This section determines which biaxial strain in the (001) plane brings the density of TiMoP (Pmn2_1) to 6.576 g/cm³ within 0.020 g/cm³, using PET-MAD-S 1.6 in UPET 0.3.1. Calculations are available only at -1.2, 0, +1.2 and +2.4 %.

A first calculation at 0 % yields 6.788 g/cm³.

It is known that stretching a crystal usually lowers its density. Given a result that is too high, the search continued with +1.2 %, which gave 6.686 g/cm³.

From a linear estimate through the last two points, the target lies at about +2.5 %. The next run therefore uses +2.4 % and gives 6.583 g/cm³.

The value falls within the tolerance, which ends the search after three runs.

For reference, the runs described above are listed below in the sequence in which they were made.

<table>
<tr><th>strain (%)</th><th>density (g/cm³)</th></tr>
<tr><td>0</td><td>6.788</td></tr>
<tr><td>1.2</td><td>6.686</td></tr>
<tr><td>2.4</td><td>6.583</td></tr>
</table>